At which strain along [0001] under uniaxial stress does the mean nearest-neighbour distance of V3W4N7 (P3m1) reach 2.1277 Å, within 0.0009 Å? We answer this with calculations using r2SCAN in the unnamed plane-wave code. Only the following settings can be used in a run: -1.6, -0.8, 0, +0.8 and +1.6 %.

We start at +0.8 %. The result is 2.1254 Å.

At this point the result is too low. It is known that stretching a crystal usually moves its atoms apart. Applying this, the next setting is +1.6 %, and the run gives 2.1297 Å. Settings +0.8 % and +1.6 % bracket the target of 2.1277 Å, yet both results lie outside the tolerance, and no setting exists between them. The best available result is therefore 2.1297 Å, obtained with +1.6 %. Drawing a straight line between the two results gives about +1.23 % as the point where the target would be reached.